Finding the biaxial strain in the (110) plane that gives Sr2HfTiO6 (I4/m) the density I want

The aim is to locate the biaxial strain in the (110) plane for which the density of Sr2HfTiO6 (I4/m) comes to 6.274 g/cm³ within 0.010 g/cm³, using PBEsol in VASP 6.6.1. Keep in mind that the available settings are limited to 0, +1, +2 and +3 %.

At 0 %, the first result is 6.551 g/cm³. The value so far is too high, and since stretching a crystal usually lowers its density, the next setting to try is +1 %, which gives 6.458 g/cm³. From a straight line through the last two runs, the target should be met at around +3.0 %. The closest setting is +3 %, and it gives 6.273 g/cm³. That meets the target within the tolerance, so we can stop here.

Putting the runs together in the order they were made gives the following table.

```
strain (%)	density (g/cm³)
0	6.551
1	6.458
3	6.273
```